Goal: find among 12 crystals that contain bromine a crystal whose band gap is 0.68 eV, within 0.10 eV. Each candidate was calculated separately with PBE in the unnamed plane-wave code. Values of formation energy for all candidates were available from earlier calculations:

| candidate | structure | formation energy (eV/atom) |
|---|---|---|
| Cs2PtBr3Cl3 | R3m | −1.2366 |
| Cs4NbBiBr12 | R-3m | −1.4115 |
| Bi3Sb4Br3 | C2/m | −0.1108 |
| Au4Br3N3 | C2 | 0.8650 |
| Cs2AlCuBr6 | Fm-3m | −1.2545 |
| In4BrCl3 | Cm | −0.8342 |
| Cs2Pb2IBr5 | I4/mmm | −1.3493 |
| Cs2Pb2I5Br | I4/mmm | −1.1795 |
| Ca2BrCl3 | P-6m2 | −2.2119 |
| CsAlBrF2 | Imm2 | −2.3885 |
| Cs4NbBiBr3Cl9 | Cm | −1.5783 |
| Ag4Br3Cl | Pm-3m | −0.3972 |

Among crystals that contain bromine, a higher formation energy had mostly gone with a smaller band gap in earlier results, and we chose candidates accordingly.

A first calculation for Au4Br3N3 gave 0.00 eV.

Since the result was too low, we chose Bi3Sb4Br3, with a lower formation energy (−0.1108 eV/atom). Its result was 0.00 eV.

Too low. The next candidate, In4BrCl3, had a lower formation energy of −0.8342 eV/atom and came out at 1.36 eV.

The last two results, on a straight line, pointed to a formation energy of about −0.4725 eV/atom. Among those left, Ag4Br3Cl (−0.3972 eV/atom) was nearest. Its result was 0.63 eV.

This crystal met 0.68 eV, which ended the search after four runs.